# Search over pressure for a chosen lattice parameter a of WS3 (P6/mmm)

This section looks for the pressure that gives WS3 (P6/mmm) a lattice parameter a of 8.9324 Å, within 0.0080 Å. All runs use PBEsol in the unnamed plane-wave code. Calculations are available only at 0, 1, 2, 3 and 4 GPa.

A first calculation at 0 GPa yields 9.0281 Å.

A result that is too high calls for a change of setting. The change is chosen because pressure usually shortens the lattice parameters. 1 GPa is taken next. It yields 8.9870 Å.

The straight line through the last two points gives 2.3 GPa. The nearest possible setting is 2 GPa. There the value is 8.9474 Å.

The change was in the right direction but too small. So the search moves on to 3 GPa. The value there is 8.9091 Å.

The search ends without a match. The results for the adjacent settings 2 GPa and 3 GPa bracket the target of 8.9324 Å. Both miss the tolerance. The nearer result is 8.9474 Å, from 2 GPa. A straight line between them crosses the target at about 2.4 GPa.